## Search among crystals that contain aluminium by maximum zone-centre phonon frequency without LO shift

Calculations with LDA in CP2K are made, candidate by candidate, to find which of 9 crystals that contain aluminium reaches a maximum zone-centre phonon frequency without LO shift of 341.99 cm⁻¹ within 10.00 cm⁻¹.

For each candidate, the volume per atom has been obtained in earlier calculations. The values are as follows.

```
candidate   structure  volume per atom (Å³)
Al2SbP           P3m1                23.943
Al2GaN3          Immm                 8.472
AlFe3           Fm-3m                11.004
Al4SbAsP2       P-42m                22.499
AlSb2As3         P3m1                28.179
Al2InSb2As         Cm                27.821
Al3SbAsN         P3m1                19.527
Al3AsP2         I-4m2                20.748
AlInO3            R3c                 9.963
```

The choice is guided by earlier results for crystals that contain aluminium, in which a larger volume per atom mostly came with a lower maximum zone-centre phonon frequency without LO shift.

The search starts with Al4SbAsP2, which gives 405.27 cm⁻¹.

With the result too high, Al2SbP is calculated next, as its volume per atom of 23.943 Å³ is larger. The value obtained is 417.43 cm⁻¹.

The result for Al2SbP moved away from the target, against the rule of thumb, so the volume per atom is not all that counts. The search is continued. A larger volume per atom is sought because the last value is too high. The candidate Al2InSb2As (27.821 Å³) is taken and gives 344.02 cm⁻¹.

The target of 341.99 cm⁻¹ is met, so this is the crystal that was looked for.